To find a crystal with a band gap of 7.2 eV, within 0.3 eV, candidates from a set of 9 crystals with the rutile structure are calculated one by one. The calculations use r2SCAN+rVV10 in VASP 6.6.1.

The table below lists the mean nearest-neighbour distance of each candidate, taken from earlier calculations.

```
candidate  mean nearest-neighbour distance (Å)
MgC2                                      1.55
TiO2                                      1.95
PbO2                                      2.17
NbO2                                      2.00
SnO2                                      2.05
CS2                                       1.55
CO2                                       1.17
MgGe2                                     2.38
SiO2                                      1.76
```

Among crystals with the rutile structure, earlier results suggest that the band gap mostly falls as the mean nearest-neighbour distance rises. The search uses this to choose the next candidate.

1. First, NbO2 is calculated. Its band gap is 0.0 eV.
2. Too low, so the next choice is CO2, whose mean nearest-neighbour distance is smaller (1.17 Å). The result is 7.1 eV.

This is the crystal that was looked for, found after two runs.